At which biaxial strain in the (001) plane does the band gap of Ba2HfTiO6 (P4/mmm) reach 2.231 eV, within 0.006 eV? Calculations with PBEsol in GPAW answer this. The settings open to calculation are -0.75, 0, +0.75 and +1.5 %, and no others.

The search starts at 0 %, with a result of 2.322 eV. Too high. With one run the direction is unknown, so a second run is made at −0.75 %: 2.346 eV. The change was in the wrong direction. A run at +0.75 % yields 2.288 eV. Right direction, too short a step. The next run, at +1.5 %, gives 2.235 eV. That is close enough to the target, so the search stops here.